This section searches 12 films with (10-11) faces for a minimum direct gap of 1.179 eV, with a tolerance of 0.100 eV. Each candidate is calculated in turn with PBEsol using VASP 6.6.1. The mean nearest-neighbour distance of the candidates, as obtained in earlier calculations, is summarised in the following table.

```
candidate        crystal structure                    film  mean nearest-neighbour distance (Å)
LuInO3(10-11)                  R-3                   9.2 Å                                2.099
BaCd2Sb2(10-11)              P-3m1                   3.7 Å                                2.930
La2O3(10-11)                 P-3m1                  11.8 Å                                2.275
NaNbO3(10-11)                  R-3                   4.4 Å                                1.928
TiO2(10-11)                 P6_222                   7.8 Å                                1.808
BeF2(10-11)                 P6_222                  10.0 Å                                1.506
CaCd2Sb2(10-11)                  –  7 Å, Ca at the surface                                2.924
SrZn2Sb2(10-11)              P-3m1                   6.9 Å                                2.729
CaZn2P2(10-11)               P-3m1                   9.2 Å                                2.452
Rb2CO3(10-11)             P6_3/mcm                   6.1 Å                                1.761
GaSiO3(10-11)                P-31m                  10.1 Å                                1.767
AlGaO3(10-11)                  R-3                  16.1 Å                                1.849
```

Among films with (10-11) faces, a larger mean nearest-neighbour distance mostly goes with a smaller value of minimum direct gap, according to earlier results. The search makes use of this.

1. The search starts with SrZn2Sb2(10-11), whose minimum direct gap comes out as 0.533 eV.
2. The result lies below the target. The search therefore moves to CaZn2P2(10-11), whose mean nearest-neighbour distance is smaller at 2.452 Å, and obtains 0.942 eV.
3. The last two results, joined by a straight line, point to a mean nearest-neighbour distance of about 2.291 Å. La2O3(10-11), with 2.275 Å, is the closest remaining candidate and gives 1.221 eV.

With this result the search for a crystal matching 1.179 eV is complete.